Which of 8 crystals of space group R3m has a transverse speed of sound of 2.63 km/s, within 0.06 km/s? We calculated the transverse speed of sound with PBEsol in the unnamed plane-wave code, one candidate at a time.

The known mean atomic mass of every candidate is listed below.

```
candidate    mean atomic mass (u)
ZnSe                         72.2
Ga5SbAs3P                    72.6
MgGaInO4                     39.0
CuGeAsTe                     84.7
Hf2GeSn                     137.1
Mg2ZnCd2Te5                  97.7
Pb4Te3Se                    161.3
Al5SbAs3P                    51.2
```

We guided the choice by a trend seen in earlier results for crystals of space group R3m. Those with a higher mean atomic mass mostly show a lower transverse speed of sound. For Al5SbAs3P, the first candidate, the transverse speed of sound is 3.23 km/s. The value is too high. The next candidate, CuGeAsTe, has a higher mean atomic mass of 84.7 u and gives 1.80 km/s. A linear estimate places the target near a mean atomic mass of 65.3 u. The closest remaining candidate is ZnSe, with 72.2 u, which gives 2.30 km/s. The search ends here with no result. The mean atomic mass sought lies between 51.2 u and 72.2 u, as follows from the computed values and the search rule. None of the uncomputed candidates falls in this window. The closest result remains that of ZnSe, at 2.30 km/s, against a target of 2.63 km/s.